Finding a target band gap among crystals of space group R3m that contain oxygen

Which of 10 crystals of space group R3m that contain oxygen has a band gap of 4.50 eV, within 0.20 eV? We calculate the band gap one candidate at a time with PBEsol in Quantum ESPRESSO. The calculations start from structures already relaxed with PBE.

The candidates and their known mean atomic masses:

```
candidate   mean atomic mass (u)
ScZnInO4                    41.3
AlGaCuO4                    32.0
NaCNO                       16.3
ZrRuSnPbO6                  61.4
AlBiO3                      56.8
KClO3                       24.5
KNbO3                       36.0
KBrO3                       33.4
GaInCuO4                    44.6
KIO3                        42.8
```

For crystals of space group R3m that contain oxygen, earlier results link a higher mean atomic mass mostly to a smaller band gap. We pick candidates with this in mind.

We start with AlGaCuO4, which gives 0.00 eV. The result falls short of the target. Next comes NaCNO, whose mean atomic mass is lower at 16.3 u, and it yields 4.37 eV. That matches the target 4.50 eV within the tolerance, and the search stops at this crystal after two runs.